Finding the pressure that gives Nb3Ru2N5 (R-3m) the lattice parameter a I want

To find the pressure at which Nb3Ru2N5 (R-3m) has a lattice parameter a of 3.1728 Å (within 0.0010 Å), I ran a series of PET-OMat-S calculations with UPET. The calculations can only be done at 0, 3, 6, 9 and 12 GPa, not at values in between.

At 0 GPa, the first result is 3.1923 Å. The value so far is too high, and since pressure usually shortens the lattice parameters, the next setting to try is 6 GPa, which gives 3.1783 Å.

A straight line through the last two runs reaches the target at about 8.4 GPa. The nearest available setting is 9 GPa, which gives 3.1730 Å. This is close enough to the target of 3.1728 Å, and the search ends after three runs.